A search among crystals of space group Imm2 that contain phosphorus for a prescribed maximum zone-centre phonon frequency without LO shift

Calculations with PET-MAD-S 1.6 in UPET 0.3.1 are used to identify which of 14 crystals of space group Imm2 that contain phosphorus has a maximum zone-centre phonon frequency without LO shift of 332 cm⁻¹, within 20 cm⁻¹. The candidates are treated one at a time. The following table lists the bulk modulus of the candidates, taken from earlier calculations.

| candidate | bulk modulus (GPa) |
|---|---|
| NbVP2 | 173.2 |
| AlGaTlP3 | 72.9 |
| Al4GaAs2P3 | 73.5 |
| Al2B3As2P3 | 109.1 |
| Al6BAs6P | 74.7 |
| B5SbP4 | 159.1 |
| In5SbP4 | 59.2 |
| Ga3AsPN | 97.4 |
| B3PN2 | 254.7 |
| TaNb5P6 | 169.6 |
| GaIn4As3P2 | 60.2 |
| Ta2AsP | 171.4 |
| In5As4P | 57.1 |
| Al2BAsP2 | 92.0 |

Among crystals of space group Imm2 that contain phosphorus, a higher bulk modulus has mostly gone with a higher maximum zone-centre phonon frequency without LO shift in earlier results, and the search makes use of this. The search begins with NbVP2, which gives 388 cm⁻¹. With the value too high, B5SbP4 is chosen next for its lower bulk modulus of 159.1 GPa. Its result is 795 cm⁻¹. For B5SbP4, the result deviates further from the target, which the rule of thumb does not predict. Factors other than the bulk modulus evidently contribute, and the search continues. Since the value is too high, a candidate with a lower bulk modulus follows, namely In5As4P with 57.1 GPa. The calculation gives 308 cm⁻¹. A straight line through the last two results puts the target at a bulk modulus of about 62.1 GPa. Of those left, GaIn4As3P2 comes nearest (60.2 GPa), and it gives 319 cm⁻¹. This crystal is the one looked for, and no further candidates need to be examined.